# Finding the share of Te replaced by Se that gives Bi2Te3 (R-3m) the wanted lattice parameter c

The task was to determine the share of Te replaced by Se that brings the lattice parameter c of Bi2Te3 (R-3m) to 29.26 Å within 0.10 Å. I used r2SCAN+D3(BJ) in the unnamed plane-wave code for this. Only the settings 0, 16.7, 50, 83.3 and 100 % can be run, and no values in between.

The first run, at 83.3 %, gave 29.59 Å. The result is too high, but a single run cannot indicate the direction. A second run at 100 % gave 29.27 Å. As this is within the tolerance, no further runs were needed. The search took two runs in total.